In this protocol the biaxial strain in the (0001) plane is varied until the volume per atom of Al3As2P (P3m1), calculated with PBEsol in Quantum ESPRESSO, matches 21.71 Å³ within 0.08 Å³. Runs are available at -2.4, -1.2, 0, +1.2 and +2.4 % and at no other setting.

The first run, at -2.4 %, gives 21.28 Å³. As the current result is too low and stretching a crystal usually gives it more volume, the search continues on the side this indicates, with 0 %. That run gives 22.04 Å³. A straight line through the last two runs reaches the target at about -1.0 %. The nearest available setting is -1.2 %, and there the calculation gives 21.66 Å³. With this value inside the tolerance, the search is complete after three runs.